**Looking for the pressure that gives WTeSe3O3 (Cmm2) the wanted volume per atom**

We want the volume per atom of WTeSe3O3 (Cmm2) at 26.5 Å³, within 0.2 Å³, and need the pressure that gets us there. Method: PET-OMAD-S, program: UPET. The available settings are limited to 0, 1, 2 and 3 GPa, and the answer must be sought among these.

The first run, at 3 GPa, gives 23.5 Å³.

The value so far is too low. Since pressure lowers the volume per atom, the next run uses 1 GPa, which gives 25.5 Å³.

A straight line through the last two runs hits the target at about 0.0 GPa. The nearest available setting is 0 GPa, which gives 26.5 Å³.

This falls within the tolerance of the target, and the search ends after three runs.